The question was which of these 12 crystals of space group Pc reaches a Young's modulus of 235 GPa, give or take 8 GPa. I worked through them one by one with MACE-MPA-0 in MACE 0.3.16. From earlier calculations, the volume per atom of each candidate is already known:

| candidate | volume per atom (Å³) |
|---|---|
| InAgTeSe | 32.12 |
| In4As3P | 28.85 |
| RbKSnI6 | 45.58 |
| Si3Ge3Sn2 | 25.06 |
| FeCo2Ni2Ru | 11.68 |
| Ta2Nb4C3N3 | 11.34 |
| TaBiP4O10 | 15.39 |
| Ti3PdSi4 | 14.74 |
| HfWO4 | 11.74 |
| ZrVS4 | 18.18 |
| Cd2GeSnAsP3 | 25.82 |
| SnSiO4 | 16.30 |

For crystals of space group Pc, previous results suggest that a larger volume per atom tends to mean a lower Young's modulus, and I picked candidates accordingly.

1. For Cd2GeSnAsP3, my first calculation, I got 49 GPa.
2. Too low. Next I took Ta2Nb4C3N3, whose volume per atom is smaller (11.34 Å³), and got 301 GPa.
3. A straight line through the last two results puts the target at a volume per atom of about 15.13 Å³. Of the crystals left, TaBiP4O10 comes nearest (15.39 Å³), and it gave 50 GPa.
4. Following a straight line through the last two results, the target lies at a volume per atom of about 12.40 Å³. The nearest crystal left is HfWO4 (11.74 Å³), and its result was 174 GPa.
5. As the last result was too low, the search moved to a smaller volume per atom and took FeCo2Ni2Ru (11.68 Å³), giving 237 GPa.

That makes this the crystal I was after, matching 235 GPa closely enough.